The question for this part of the work was at what pressure the mean nearest-neighbour distance of AlGa2InSb4 (Cm) comes to 2.658 Å, within 0.005 Å. We answered it with PET-OMat-S calculations in UPET 0.3.1. Only the settings 0, 1.5, 3, 4.5 and 6 GPa were available for runs, and no values between them have been computed.

At 0 GPa, the first calculation returned 2.711 Å. The value obtained so far was too high, and since pressure usually brings the atoms closer together, the search moved to 1.5 GPa, which gave 2.682 Å. From a linear estimate based on the last two runs we expected the target at about 2.7 GPa, so we ran at 3 GPa, the closest setting available, and obtained 2.658 Å. Since this is within the tolerance, the search was complete.

The following table gathers the runs covered so far and keeps them in the order in which they were done.

```json
[
  {"pressure (GPa)": 0, "mean nearest-neighbour distance (Å)": 2.711},
  {"pressure (GPa)": 1.5, "mean nearest-neighbour distance (Å)": 2.682},
  {"pressure (GPa)": 3, "mean nearest-neighbour distance (Å)": 2.658}
]
```